Identifying, among crystals of four elements, a crystal with a specified shear modulus

Which of 12 crystals of four elements has a shear modulus of 41.37 GPa, to within 3.00 GPa? To answer this, the shear modulus is calculated with MACE-MPA-0+D3(BJ) in MACE for one candidate at a time.

The volume per atom of each candidate is known from earlier calculations and is listed below.

```json
[
  {"candidate": "ZnCd2Te2S (P3m1)", "volume per atom (Å³)": 29.745},
  {"candidate": "Y2Sc2AlN5 (R-3m)", "volume per atom (Å³)": 11.868},
  {"candidate": "Ba2TaGaN4 (P4mm)", "volume per atom (Å³)": 16.339},
  {"candidate": "SiGeSn2O8 (I-4)", "volume per atom (Å³)": 10.223},
  {"candidate": "AlGa2AsP2 (P3m1)", "volume per atom (Å³)": 21.028},
  {"candidate": "Sc2GaInO6 (P-6m2)", "volume per atom (Å³)": 12.191},
  {"candidate": "Bi2TeSeS (Pm)", "volume per atom (Å³)": 29.390},
  {"candidate": "LaAlSi2O7 (C2)", "volume per atom (Å³)": 11.603},
  {"candidate": "Al4AsP3O16 (I-4)", "volume per atom (Å³)": 15.591},
  {"candidate": "Cs2BiSbO4 (C2)", "volume per atom (Å³)": 23.650},
  {"candidate": "Mg2TiGeO6 (R3)", "volume per atom (Å³)": 10.114},
  {"candidate": "BeCdSeS (P3m1)", "volume per atom (Å³)": 20.980}
]
```

Earlier results for crystals of four elements show that those with a larger volume per atom mostly have a lower shear modulus, and this guides the choice of candidates. The first candidate is Bi2TeSeS, for which the shear modulus comes out as 15.48 GPa. The result lies below the target. A candidate with a smaller volume per atom is therefore selected, namely AlGa2AsP2, at 21.028 Å³, and its calculation yields 40.98 GPa. This crystal thus satisfies the criterion, and the search ends here.